Which of 13 crystals of space group I-42d reaches a band gap of 3.08 eV within 0.10 eV? We answer this by calculating each candidate in turn with AM05 in VASP.

Each candidate already has a calculated formation energy, shown in the table.

```
candidate	formation energy (eV/atom)
CdPbAs2	0.0549
CdSnAs2	-0.1071
CaSiAs2	-0.5532
SiSnAs2	0.0885
LiAlSe2	-1.0389
Ga2GeSe	-0.2714
SiPbAs2	0.0421
MgSiAs2	-0.2792
GaCuS2	-0.5551
CdGeAs2	-0.0670
GaAuTe2	-0.2041
LiAlTe2	-0.6529
Ga2GeS	-0.2744
```

Earlier results for crystals of space group I-42d show that those with a higher formation energy mostly have a smaller band gap. This guides the choice of candidates.

SiPbAs2 comes first and gives 0.00 eV.

Since the value lies below the target, we choose a lower formation energy and calculate LiAlSe2 (-1.0389 eV/atom), which gives 3.06 eV.

With this result the search finds its crystal and stops after two runs.